Tuning the lattice parameter b of MgCuPCl (Pmm2) by pressure

For MgCuPCl (Pmm2), the pressure that gives a lattice parameter b of 4.15 Å, within 0.01 Å, is sought with PBE calculations in VASP. Only the settings 0, 1.5, 3 and 6 GPa are available for runs.

Starting at 6 GPa gives 4.08 Å. The current value is too low. As pressure usually shortens the lattice parameters, the search steps to 3 GPa and obtains 4.15 Å. That is close enough to 4.15 Å, within tolerance, so no further run is made.